For Zr4In2BO (P-3m1), the pressure giving a change in volume per atom of −4.536 % within 0.200 % is sought through PBEsol calculations in the unnamed code. The accessible settings are limited to 2, 4, 6 and 8 GPa.

Starting from 2 GPa, the result is −1.666 %. Starting from the outermost setting produced a result that was too high. This leaves one side of the range, and 6 GPa is tried next, giving −4.557 %. This lies within the tolerance of the target, so the search ends after two runs.